**Adjustment of biaxial strain in the (001) plane to reach the required net spin moment per atom of FeCoNi (Amm2)**

For FeCoNi (Amm2), the biaxial strain in the (001) plane is varied until the net spin moment per atom equals 1.529 μB within 0.005 μB. Each run is a PBEsol calculation in SIESTA 5.4.2. Calculations can be carried out for -3, -1.5, 0, +1.5 and +3 % only, and at no other setting.

The search starts at -1.5 %, which gives 1.554 μB. This is above the target. One run does not show which direction to go, so a second run is made at 0 %. It gives 1.588 μB. From a straight line through the two latest results, the target falls at roughly -2.6 %. The closest available setting is -3 %. It yields 1.526 μB. This is within tolerance of the target, and the search ends.

The runs are summarized below in the sequence in which they were carried out.

```
strain (%)  net moment per atom (μB)
-1.5                           1.554
0                              1.588
-3                             1.526
```